**Setting the density of Ni2SeO (P4/mmm) through the pressure**

I search for the pressure that gives Ni2SeO (P4/mmm) a density of 7.631 g/cm³, within 0.020 g/cm³. The runs use PBEsol in VASP 6.6.1. I can run the calculations at 0, 2.5, 5 and 7.5 GPa and at no other settings.

My first run is at 0 GPa. It gives 7.285 g/cm³. So far the value comes out too low. I choose 5 GPa next because pressure raises the density, and it gives 7.518 g/cm³. A straight line through the last two results points to about 7.4 GPa. I run 7.5 GPa, the closest setting available, and it gives 7.618 g/cm³. This meets the target 7.631 g/cm³ within the tolerance, so no further runs are needed.